The task is to find the biaxial strain in the (001) plane that brings the band gap of In6AsP5 (C222) to 0.197 eV within 0.004 eV. I use LDA in CP2K for each run. Before these calculations, I relaxed the crystal structures with r2SCAN. I can only carry out calculations at -2.4, -1.2, 0 and +2.4 % and at no other setting.

I start at +2.4 %, which gives 0.000 eV. Starting from the extreme setting gave a value that is too low, so I move inward to -1.2 %. The result is 0.186 eV. Since the last step helped but did not reach the target, I go further, to -2.4 %. The result is 0.196 eV. With this I have met the target of 0.197 eV after three runs.